Among 14 crystals that contain zirconium, one is to be found whose density of states near the Fermi level equals 0.223 states/eV per atom within a tolerance of 0.030 states/eV per atom. The candidates are calculated one after another, with PW91 in GPAW. All structures used here had been relaxed beforehand, with PBEsol.

The search is guided by the mean atomic mass, which is known for each candidate and given in the table below.

| candidate | structure | mean atomic mass (u) |
|---|---|---|
| ZrTiSi2 | P2_1/m | 48.8 |
| ZrC | rock salt | 51.6 |
| Zr2HfTaSi4 | Pmm2 | 81.8 |
| ZrCoSiGe | Pm | 62.7 |
| ZrRuN2 | P4/mmm | 55.1 |
| Zr3Hf | P6_3/mmc | 113.0 |
| ZrMoSe5 | I4mm | 83.1 |
| ZrTiSi4 | Amm2 | 41.9 |
| ZrCu | CsCl type | 77.4 |
| ZrAg | P4/nmm | 99.5 |
| ZrMoCN | P-3m1 | 53.3 |
| Zr3P2S3 | P-62m | 54.0 |
| ZrIr3Si3Ge | Pm | 103.1 |
| ZrTiSi2 | Pmc2_1 | 48.8 |

For crystals that contain zirconium, earlier results indicate that the density of states near the Fermi level is mostly higher where the mean atomic mass is higher. This trend is used in choosing the next candidate.

The first candidate chosen is Zr2HfTaSi4. Its density of states near the Fermi level is calculated as 0.474 states/eV per atom. The value lies above the target. A candidate with a lower mean atomic mass is therefore needed, and ZrRuN2, with 55.1 u, is calculated, giving 0.719 states/eV per atom. For ZrRuN2, the value departs from the target instead of approaching it, which shows that the mean atomic mass is not the only factor. The search goes on. A value above the target calls for a crystal with a lower mean atomic mass. The choice falls on ZrTiSi4 (41.9 u), which yields 0.230 states/eV per atom. The search is concluded here, as this crystal gives the required value.